Matching a required band gap within crystals of two elements

Among 9 crystals of two elements, the aim is to find one whose band gap equals 1.8 eV to within 0.2 eV. Candidates are calculated one after another with G0W0@r2SCAN in VASP 6.6.1. All calculations start from structures relaxed beforehand with r2SCAN. The following table gives the known mean atomic mass of every candidate.

```
candidate,structure,mean atomic mass (u)
CaF2,fluorite,26.0
ZnSe,P6_3mc,72.2
HfO2,P4_2/nmc,70.2
InSe,Pnnm,96.9
SrO,rock salt,51.8
BP,wurtzite,20.9
AlSe,Pnnm,53.0
GaSe,Pnnm,74.3
AlN,rock salt,20.5
```

Within crystals of two elements, earlier results link a higher mean atomic mass to a smaller value of band gap in most cases. The candidates are chosen accordingly.

1. The search starts with CaF2, whose band gap comes out as 10.8 eV.
2. Too high a value calls for a higher mean atomic mass, so InSe (96.9 u) follows. It gives 1.7 eV.

The crystal therefore meets the requirement, and no further candidate is examined.